The target is a band gap of 0.580 eV, with a tolerance of 0.050 eV. The candidates are 8 crystals that contain zinc. The band gap comes from rSCAN calculations in VASP 6.6.1, one crystal at a time. HSE06 was used for the preceding structure relaxation. The mean atomic mass of each candidate is already known and listed below.

| candidate | structure | mean atomic mass (u) |
|---|---|---|
| Zn2PbO4 | Cmmm | 57.4 |
| Zn2SiSnP4 | I-4 | 50.2 |
| Zn2SnO4 | Cmmm | 44.8 |
| Zn2Cu4SiGeS8 | C2 | 46.4 |
| ZnSe | P6_222 | 72.2 |
| ZnSnP2 | I-42d | 61.5 |
| ZnSnAs2 | I-42d | 83.5 |
| ZnAl4As4Se | R3m | 55.2 |

Among crystals that contain zinc, those with a higher mean atomic mass mostly have a smaller band gap. The search uses this as a guide. ZnSnP2 is calculated first. It gives 1.252 eV. Too high. ZnSnAs2 is chosen next for its higher mean atomic mass of 83.5 u. The result is 0.278 eV. The last two points, joined by a straight line, reach the target near a mean atomic mass of 76.7 u. ZnSe is the nearest candidate left (72.2 u). It gives 1.169 eV. Search closed without a match after three runs. The results so far and the search rule put the wanted mean atomic mass between 72.2 u and 83.5 u. No untried candidate has a mean atomic mass in that interval. The closest result was that of ZnSnAs2, at 0.278 eV.